We search for the biaxial strain in the (0001) plane that brings the volume per atom of Ga2In2Se3S (P3m1) to 26.336 Å³. The tolerance is 0.070 Å³. All runs use PET-MAD-S 1.6+D3(BJ) in UPET. The settings available for runs are -2, -1, 0, +1 and +2 %, and no others.

First run: at 0 %, the value is 25.940 Å³. The current value is too low. The next setting follows from physics, because stretching a crystal usually gives it more volume. We choose +2 %. It yields 26.654 Å³. A linear estimate from the last two runs points to about +1.1 %. We run at +1 %, the closest setting available. The result is 26.299 Å³. The result lies within the tolerance. No further runs are needed.

All runs described above are listed here in order.

```json
[
  {"strain (%)": 0, "volume per atom (Å³)": 25.940},
  {"strain (%)": 2, "volume per atom (Å³)": 26.654},
  {"strain (%)": 1, "volume per atom (Å³)": 26.299}
]
```